Finding the pressure that gives WMoO6 (P4/mmm) the wanted lattice parameter a

Using r2SCAN in VASP 6.6.1, I search for the pressure at which the lattice parameter a of WMoO6 (P4/mmm) equals 3.7879 Å, within 0.0020 Å. For this question, I am limited to 0, 2.5, 5 and 10 GPa.

At 0 GPa the calculation gives 3.8009 Å. My result is too high at this point. Since pressure usually shortens the lattice parameters, the next setting should be 5 GPa. It gives 3.7760 Å. From the last two runs, a straight line suggests about 2.6 GPa. I take 2.5 GPa, the nearest available setting, which gives 3.7882 Å. That meets the tolerance, and the search is complete.